The transverse strain of Pd2Pt2Si3Ge (Pm) should come to -0.69 % (tolerance 0.10 %). The strain along [001] under uniaxial stress is varied, and each setting is calculated with PET-MAD-S 1.6 in UPET 0.3.1. Calculations are limited to -3, -1.5, +1.5 and +3 %.

First run at -1.5 %: 0.57 %. Current value too high. As a crystal that is stretched in one direction usually shrinks across it, +3 % is the setting to try now. It gives -0.96 %.

Between -1.5 % and +3 % the value must cross the target. At +1.5 % the result is -0.47 %. Between +1.5 % and +3 % the result passes -0.69 %, yet both miss the tolerance. There is no setting in between. Best available: +1.5 %, giving -0.47 %. By a straight line between the two, the target would be reached at roughly +2.2 %.